Crystals of space group P4/nmm: selection of a crystal with a given mean nearest-neighbour distance

The aim is to identify which of 10 crystals of space group P4/nmm has a mean nearest-neighbour distance of 2.866 Å, within 0.030 Å. The mean nearest-neighbour distance is calculated for one candidate at a time with PBE in GPAW.

Known values of the mean atomic mass for all candidates are given in the following table.

| candidate | mean atomic mass (u) |
|---|---|
| MgCuAs | 54.26 |
| CsLiCl2 | 52.69 |
| ZrNiP2 | 52.97 |
| ZrSnTe | 112.51 |
| NaMgSb | 56.35 |
| SrRuN2 | 54.18 |
| KMgBi | 90.79 |
| SrSbP | 80.12 |
| Au2Sb | 171.90 |
| SrSnN2 | 58.59 |

For crystals of space group P4/nmm, earlier results indicate that the mean nearest-neighbour distance is mostly larger where the mean atomic mass is higher. The candidates are chosen on this basis.

The search begins with MgCuAs, giving 2.611 Å. As the last result is too low, SrSbP, with a higher mean atomic mass (80.12 u), was calculated next and gave 2.672 Å. A straight line through the last two results put the target at a mean atomic mass of about 162.36 u. Of the remaining candidates, Au2Sb came nearest (171.90 u) and gave 2.858 Å. This crystal reproduces 2.866 Å within the tolerance and is therefore the one that was looked for.